### Finding the pressure that gives Mg2SiO4 (I4/mmm) a chosen density

Runs with PET-OMAD-S in UPET are used to find the pressure that brings the density of Mg2SiO4 (I4/mmm) to 3.73 g/cm³, within 0.01 g/cm³. Calculations are available only at 0, 2.5, 5 and 10 GPa.

Starting at 0 GPa, the value is 3.64 g/cm³. The value so far is too low. Since pressure raises the density, the next setting is 2.5 GPa, which gives 3.69 g/cm³. Through the last two results, a straight line meets the target at about 4.5 GPa, so the next run is at 5 GPa. It gives 3.73 g/cm³. That lies close enough to the target of 3.73 g/cm³, and the search stops here.